**Choice of the pressure for a given lattice parameter b of Ti3WSi4 (Pm)**

This section finds the pressure that gives Ti3WSi4 (Pm) a lattice parameter b of 3.62 Å. The tolerance is 0.01 Å. MACE-MPA-0 calculations in MACE 0.3.16 are used. Calculations can be done at 0, 2.5, 5 and 7.5 GPa only.

The first run, at 7.5 GPa, gives 3.58 Å. The last result is too low, and pressure usually shortens the lattice parameters. The next setting is 5 GPa. It yields 3.60 Å. A straight line through the last two runs reaches the target at about 2.5 GPa. The nearest available setting is 2.5 GPa. It gives 3.62 Å. That is close enough to 3.62 Å. No further runs are needed.